I tried to determine the pressure at which TiSi3C4 (P3m1) reaches a volume per atom of 10.859 Å³, allowing a deviation of 0.010 Å³. All runs were done with PBEsol in VASP. Runs were possible only at 0, 1.5, 3 and 4.5 GPa, so I had to choose from these values.

For a starting point I chose 0 GPa. This gave 10.943 Å³.
The value so far was too high. Since pressure lowers the volume per atom, I moved to 1.5 GPa, which gave 10.865 Å³.
The result is within the tolerance, which ended the search after two runs.